**Volume per atom of BAs (zinc blende) as a function of biaxial strain in the plane normal to [111]**

The aim is to find the biaxial strain in the plane normal to [111] for which BAs (zinc blende) has a volume per atom of 14.51 Å³, to within 0.05 Å³. Calculations with PBE, carried out in the unnamed plane-wave code, serve this purpose. The set of permitted settings comprises -1.67, 0, +1.25, +1.67 and +2.5 % and nothing beyond these.

The search begins at 0 %, where the result is 13.90 Å³. The result so far is too low. The relation that stretching a crystal usually gives it more volume determines the side on which the search continues, and the calculation at +1.25 % yields 14.22 Å³. A straight line fitted to the last two values meets the target at approximately +2.38 %. The run at +2.5 %, the setting closest to this estimate, returns 14.53 Å³. With this result the target of 14.51 Å³ is met within the tolerance, and the search is complete.